To find where the density of TaN (WC type) comes to 6.241 g/cm³, within 0.400 g/cm³, we vary the share of Ta replaced by V and calculate each setting with PET-MAD-S 1.6 in UPET. We can compute the crystal only at 0, 33.3, 66.7 and 100 %.

The search opens at 0 % with a result of 15.076 g/cm³. No setting lies past the first one, and that first run gives a value that is too high. The search therefore turns to the remaining side and tries 66.7 %, which produces 9.582 g/cm³. The last step went the right way but not far enough, so we move on to 100 %. It gives 6.312 g/cm³. This result lies close enough to the target of 6.241 g/cm³, and the search ends after three runs.

The following table collects each calculation from the text, in the sequence in which it ran.

| share replaced (%) | density (g/cm³) |
|---|---|
| 0 | 15.076 |
| 66.7 | 9.582 |
| 100 | 6.312 |